Finding a crystal with a given band gap among crystals that contain sulfur

The question here is which of 14 crystals that contain sulfur has a band gap of 1.934 eV, within 0.200 eV. The band gap is calculated with mTASK in VASP, one candidate at a time. The atomic positions and cell shapes were taken from a prior relaxation with r2SCAN. Before the search, we already know the mean atomic mass of each candidate, as listed below.

| candidate | structure | mean atomic mass (u) |
|---|---|---|
| CaSO4 | Cmcm | 22.7 |
| Zn3TeSeS | Imm2 | 72.5 |
| Pb4Se3S5 | Cm | 102.2 |
| AlAg2BS4 | I-4 | 47.7 |
| Au2Pd10SeS | I4/mmm | 112.1 |
| SnS2 | Fd-3m | 60.9 |
| Ba5SeS4 | C2/m | 89.4 |
| HfZnCu2S4 | I-42m | 62.4 |
| Cu3AsSe2S2 | P-42m | 61.0 |
| SnSO | Imma | 55.6 |
| CuAg2AsS4 | I-42m | 60.3 |
| Ca6Si2SO | C2/m | 34.5 |
| Cd3TeSeS | Imm2 | 96.0 |
| Hg3TeSeS | Imm2 | 140.1 |

In earlier results for crystals that contain sulfur, the band gap was mostly smaller when the mean atomic mass was higher. The next candidate is chosen with this in mind.

First we calculate Pb4Se3S5, which gives 0.397 eV.

Too low. Moving to a lower mean atomic mass, the search takes Ba5SeS4, at 89.4 u, which returns 4.180 eV.

A linear estimate from the last two results points to a mean atomic mass of about 97.0 u. The closest candidate left is Cd3TeSeS, at 96.0 u. It gives 2.040 eV.

That is within tolerance: Cd3TeSeS gives 2.040 eV. The search is finished after three runs.